Finding the pressure that gives FeS2 (Pnnm) a chosen maximum zone-centre phonon frequency without LO shift

Our task is to find the pressure that brings the maximum zone-centre phonon frequency without LO shift of FeS2 (Pnnm) to 518 cm⁻¹, within 3 cm⁻¹. Each trial is a calculation with PBEsol, run in VASP. The available settings are limited to 0, 5, 10 and 15 GPa. Other settings cannot be computed.

Our first run is at 15 GPa. It yields 533 cm⁻¹. The first setting tried was the outermost one available. The value it produced was too high. Only one direction is left open. The next run uses 10 GPa and returns 517 cm⁻¹. This is within the tolerance of the target, so the search ends after two runs. For exactly 518 cm⁻¹, interpolation between the runs suggests a setting of about 10.31 GPa.